Target: an energy of the first bright exciton of 4.636 eV for NaNbO3 (R-3), within 0.010 eV. Setting: biaxial strain in the (0001) plane. Method: HSE06+BSE in VASP 6.6.1. Before these calculations, all structures had been relaxed with r2SCAN. Calculations are available only at -2, -1, 0, +1 and +2 %.

At 0 %, the result is 4.551 eV.

This falls short of the target. A single run gives no direction. At +1 %, the result is 4.473 eV.

A linear estimate from the last two runs gives about −1.1 %. We run at −1 %, the closest setting, and obtain 4.606 eV.

This moves toward the target but falls short. At −2 %, further on, the result is 4.637 eV.

This value is close enough to 4.636 eV. The search is complete after four runs.